**Dependence of the volume per atom of YPd3Ge (P4mm) on biaxial strain in the (001) plane**

For YPd3Ge (P4mm), the biaxial strain in the (001) plane that gives a volume per atom of 18.40 Å³ within 0.02 Å³ is determined with r2SCAN, using VASP 6.6.1. Runs are possible only at the following settings: 0, +1, +2 and +3 %.

At +2 %, a value of 18.54 Å³ is obtained in the first run. The value obtained so far is too high. Since stretching a crystal usually gives it more volume, +1 % was run next, and 18.39 Å³ was obtained. The target of 18.40 Å³ is thereby met within the tolerance. No further runs are needed. Interpolated between the calculated points, the setting for exactly 18.40 Å³ is about +1.07 %.